The question addressed here is what number of layers gives WSeS (R3m) an energy above the bulk of 0.686 J/m², to within 0.005 J/m². Each step is a calculation with PBE+D3(BJ), carried out in VASP. The available settings are limited to 1, 2, 3 and 5 layers.

A first calculation at 1 layer returns 0.591 J/m². An undershoot at the very first run, which used the outermost setting, leaves a single direction open. Moving one step in that direction, to 2 layers, gives 0.632 J/m². Still short of the target, though heading the right way. Continuing to 5 layers gives 0.683 J/m². The value is accepted, being within the tolerance, and the search ends.